For TiAl2Co2 (I4/mmm), the question is what biaxial strain in the (001) plane gives a density of states near the Fermi level of 0.936 states/eV per atom, within 0.009 states/eV per atom. Runs at different settings were calculated in Quantum ESPRESSO with PBE. It should be kept in mind that runs are possible only at -1, 0, +1 and +2 %.

The value at 0 %, the first setting tried, is 0.870 states/eV per atom. This is too low, and one run alone does not show which way to go, so a second run is made at +1 %. It gives 0.920 states/eV per atom.

This moved in the right direction, but not by enough. A run further on, at +2 %, gives 0.963 states/eV per atom. No setting gives a result within the tolerance. The settings +1 % and +2 % are next to each other, and the target of 0.936 states/eV per atom falls between their results. Of the two, +1 % comes closest with 0.920 states/eV per atom, and a linear interpolation places the target at roughly +1.4 %.